Calculations with the unnamed plane-wave code at the r2SCAN level are applied to 10 films that contain potassium, one at a time, to find a crystal whose ionisation energy is 5.0 eV within 0.1 eV.

As a starting point, the band gap of every candidate is available from earlier calculations, and these values are given in the following table.

| candidate | crystal structure | film | band gap (eV) |
|---|---|---|---|
| K2Ge2Pb2O7(10-10) | P-3 | 15.0 Å | 2.881 |
| KLaHf2O6(100) | I-42m | 5.7 Å | 4.176 |
| Cs3K2AgSb2(11-20) | R-3m | 9.3 Å | 0.509 |
| K2O(110) | antifluorite | 4.5 Å | 1.210 |
| KCl(110) | rock salt | 15.8 Å | 5.160 |
| KNa2AsO4(100) | I-42m | 5.7 Å | 4.003 |
| K2ZnCdBi2(11-20) | P-6m2 | 7.2 Å | 0.499 |
| K4HfCS6(010) | Imm2 | 11.3 Å | 2.069 |
| K2Na3Cl5(100) | I4/mmm | 6.3 Å | 4.823 |
| KNa2SbS4(001) | I-42m | 3.9 Å | 2.855 |

Earlier results for films that contain potassium point to a common trend: where the band gap is larger, the ionisation energy is mostly higher as well. This relation guided the choice of candidates. The first candidate is KNa2AsO4(100), whose ionisation energy comes out as 6.2 eV. The value lies above the target, which points to a candidate whose band gap is smaller. For K2Ge2Pb2O7(10-10), with 2.881 eV, the result is 5.0 eV. As this result meets the target within the tolerance, this crystal is the one being looked for, and the search was complete after two runs.